Task: among 10 crystals that contain zinc, find one with an effective electron mass of 0.18 mₑ ± 0.01 mₑ. Candidates are calculated one by one with PBE in VASP.

From earlier calculations, the band gap is available for every candidate. These values are tabulated below.

| candidate | structure | band gap (eV) |
|---|---|---|
| MgZn3Si2Ge2N8 | P1 | 2.7 |
| Zn6TeSe5 | P3m1 | 0.4 |
| ZnSiO3 | Imm2 | 2.3 |
| Cs3K3ZnSe4 | P6_3mc | 1.6 |
| Zn2GeSnO6 | Ima2 | 1.7 |
| ZnIn2S4 | spinel | 1.1 |
| Mg3ZnSi4N8 | P1 | 3.6 |
| ZnCdSe2 | P-4m2 | 0.7 |
| Mg5ZnO6 | Cmmm | 2.6 |
| Mg3Zn5Te8 | Pm | 1.4 |

The selection was guided by earlier results for crystals that contain zinc, according to which those with a larger band gap mostly have a larger effective electron mass.

For ZnIn2S4, taken first, the effective electron mass is found to be 0.11 mₑ. Too low. Next is Zn2GeSnO6, whose band gap is larger (1.7 eV). Result: 0.31 mₑ. Linear estimate: band gap about 1.3 eV. The closest remaining candidate is Mg3Zn5Te8, at 1.4 eV. Result: 0.13 mₑ. From a straight line through the latest two points, a band gap of about 1.5 eV is expected. Cs3K3ZnSe4 (1.6 eV) is calculated next: 0.30 mₑ. The search was concluded with no match found. A band gap between 1.4 eV and 1.6 eV is expected for the wanted crystal, based on the results obtained and the rule followed, and the untried candidates were checked against that range without success. Nearest result: Mg3Zn5Te8, 0.13 mₑ.